The aim is to find the share of Sb replaced by As at which LiAgSnSb2 (P-4m2) has a lattice parameter a of 4.66 Å, to within 0.02 Å. The runs use PBE+D3 in CP2K. The choice is limited to 0, 25, 75 and 100 %. Settings in between can't be run.

The search begins at 100 %, with a result of 4.42 Å. Too low on the first run, at the edge of the range. Only one direction is left to search. With 25 %, the result is 4.66 Å. Close enough to the target of 4.66 Å. The search ends after two runs.